This search aims to find the thickness of a film with (10-10) faces at which AlN (wurtzite) attains a minimum direct gap of 4.035 eV, to within 0.010 eV, using HSE06@PBE calculations in GPAW. The crystal structures used here had been relaxed beforehand with a different method, PBEsol. Because the runs could be performed only at 8.1, 10.8, 13.5 and 16.2 Å, the search for the wanted value is restricted to these settings.

We begin at 8.1 Å, which yields 3.918 eV.

With the first run at a limit of the range and its value too low, the search could move in one direction only. It turned next to 10.8 Å, and the result was 4.039 eV.

This meets the target of 4.035 eV within the tolerance, and the search stops.